TiCr3Mo4N8 (P3m1): search over biaxial strain in the (0001) plane for a target density

Goal: a density of 7.89 g/cm³ (within 0.04 g/cm³) for TiCr3Mo4N8 (P3m1), to be reached by adjusting the biaxial strain in the (0001) plane. All runs used r2SCAN in VASP 6.6.1. Settings available for the runs: -4.5, -3, -1.5 and 0 %. Nothing in between could be run.

The first run, at 0 %, gave 7.82 g/cm³. The value so far was too low. Since stretching a crystal usually lowers its density, the next run used −3 %, on the side this pointed to, and gave 8.18 g/cm³. Between −3 % and 0 % the result crossed the target, so −1.5 % was tried next, giving 8.00 g/cm³. Neither −1.5 % nor 0 % gave a result within the tolerance, although the target of 7.89 g/cm³ fell between them and no setting lay between the two. The nearest result was 7.82 g/cm³, from 0 %. Interpolating linearly between them gave an estimate of about −0.6 %.

Each run described above is listed here in the order it was done.

```
strain (%),density (g/cm³)
0,7.82
-3,8.18
-1.5,8.00
```